We look for the biaxial strain in its plane that brings the density of states near the Fermi level of HfPbPN (single layer) to 0.271 states/eV per atom (tolerance 0.020 states/eV per atom), using PBE in VASP 6.6.1. Runs are possible only at -3, -1.5, 0, +1.5 and +3 %.

The first try uses 0 % and yields 0.324 states/eV per atom. The value lies above the target, and a single point gives no direction. We therefore try +1.5 % and get 0.260 states/eV per atom. The result is close enough to the target of 0.271 states/eV per atom. The search stops here. Between the runs, an interpolation puts exactly 0.271 states/eV per atom at about +1.24 %.